The aim is to find, among 11 crystals that contain tellurium, a crystal whose density is 7.7 g/cm³ within 0.1 g/cm³. Each candidate is calculated in turn with r2SCAN in VASP.

The table gives the known mean atomic mass for every candidate.

```
candidate	mean atomic mass (u)
Hg5TeSe3S (Imm2)	139.95
Hg5TeSe4 (I-4m2)	144.64
Ge4TeSeS2 (Pmmm)	70.15
MgHgTe2 (P4/mmm)	120.02
Zn2PbTe2Se (Imm2)	112.02
Sn2Te3S (R-3m)	108.71
In2Ge2Te4S (Cm)	101.93
ZnCd3Te2Se2 (Cm)	101.97
Al4CdAs4Te (R3m)	64.76
Cd4TeSeS2 (Cm)	90.04
Cd6Te3Se2S (C2/m)	103.94
```

For crystals that contain tellurium, earlier results link the mean atomic mass to the density. Those with a higher mean atomic mass mostly have a higher density. The search makes use of this trend.

Starting with MgHgTe2, the result is 7.2 g/cm³.

This result is too low, so the next candidate should have a higher mean atomic mass. It is Hg5TeSe3S, with a mean atomic mass of 139.95 u, and gives 7.7 g/cm³.

This value is within the tolerance. The search ends with this crystal, after two runs.